**A target maximum zone-centre phonon frequency without LO shift among crystals of space group Imm2**

Which of 13 crystals of space group Imm2 has a maximum zone-centre phonon frequency without LO shift of 535.98 cm⁻¹, within 20.00 cm⁻¹? The maximum zone-centre phonon frequency without LO shift is calculated for one candidate at a time with PBEsol in VASP. From earlier calculations, the mean nearest-neighbour distance of every candidate is already known:

| candidate | mean nearest-neighbour distance (Å) |
|---|---|
| Co3Pd | 2.48 |
| Zn3CdHgSe5 | 2.49 |
| AlCuAg | 2.59 |
| AlGa4Sb5 | 2.65 |
| LuGaO3 | 1.99 |
| Ga3In2Sb5 | 2.68 |
| Al2InSb3 | 2.69 |
| CdHg4Se5 | 2.65 |
| GaIn2P3 | 2.42 |
| Al4BSb5 | 2.52 |
| Al3AsPN | 2.18 |
| SrTi2PbO6 | 2.02 |
| GaIn2SbN2 | 2.15 |

To decide which candidate to try, we use what is known about crystals of space group Imm2. Earlier results show that those with a larger mean nearest-neighbour distance mostly have a lower maximum zone-centre phonon frequency without LO shift.

1. Starting with GaIn2P3, we obtain 360.48 cm⁻¹.
2. This is too low, so the next candidate should have a smaller mean nearest-neighbour distance. We take GaIn2SbN2, whose mean nearest-neighbour distance is 2.15 Å. It gives 537.52 cm⁻¹.

The value is within the tolerance. This crystal is therefore the one sought, and the search ends after two runs.